Target: an effective hole mass of 1.558 mₑ, within 0.050 mₑ. Candidates: 11 crystals of space group P4/mmm that contain oxygen. Method: mBJ in VASP 6.6.1, one candidate at a time. The crystal structures were relaxed with r2SCAN before these calculations.

Earlier calculations provide the band gap for all candidates, as listed here.

| candidate | band gap (eV) |
|---|---|
| Ba3TiSn2O9 | 2.5 |
| BaHfGa2O6 | 3.0 |
| CaTi2PbO6 | 2.3 |
| Sr2NbAlO6 | 1.3 |
| Ca2TiSnO6 | 3.9 |
| Sr3Zr2PbO9 | 1.8 |
| Ti3SnPb2O9 | 1.7 |
| Sr3HfSn2O9 | 3.6 |
| BaSr2Zr3O9 | 4.2 |
| ZrTiPb2O6 | 2.4 |
| LaScAl2O6 | 2.7 |

Among crystals of space group P4/mmm that contain oxygen, a larger band gap mostly goes with a larger effective hole mass. Earlier results show this, and the search uses it.

The first candidate is ZrTiPb2O6. Its effective hole mass comes out as 0.558 mₑ. Too low. We pick a candidate with a larger band gap, BaSr2Zr3O9 (4.2 eV). The result is 1.742 mₑ. The last two results give a linear estimate: a band gap of about 3.9 eV. Of the candidates left, Ca2TiSnO6 is closest, at 3.9 eV. It gives 1.422 mₑ. No crystal was found. The band gap of the wanted crystal is expected to lie between 3.9 eV and 4.2 eV, given the results and the rule that guided the search. None of the remaining candidates falls there. The nearest value came from Ca2TiSnO6: 1.422 mₑ. The search used three runs in total.